Strain along [001] under uniaxial stress as a control on the mean nearest-neighbour distance of NbW3Se8 (Imm2)

Using PBE+D3(BJ) in VASP, we look for the strain along [001] under uniaxial stress that brings the mean nearest-neighbour distance of NbW3Se8 (Imm2) to 2.518 Å, allowing a tolerance of 0.001 Å. No settings other than -4.5, -3, -1.5 and 0 % were considered in the runs.

The first run, at -1.5 %, gives 2.534 Å.

The current value is too high, and the physics offers a clear guide here: stretching a crystal usually moves its atoms apart. Following this, the search turns to -4.5 %, where the value is 2.518 Å. The value falls within the tolerance, and the search stops here, having used two runs.